The density of MgO (rock salt) as a function of biaxial strain in the (001) plane

At which biaxial strain in the (001) plane does the density of MgO (rock salt) come to 3.541 g/cm³, within 0.009 g/cm³? We answer this with calculations using SCAN in GPAW. The settings available for the runs were -1.2, 0, +1.2 and +2.4 %, and no others.

At 0 %, the first calculation gives 3.606 g/cm³.

The value so far is too high. Since stretching a crystal usually lowers its density, the next setting should lie on the side that corrects this, so we try +2.4 %, which gives 3.486 g/cm³.

A linear estimate from the last two runs puts the target near +1.3 %, so we run at +1.2 %, the closest setting available, and get 3.546 g/cm³.

The result is within the tolerance, so the search is complete after three runs in total.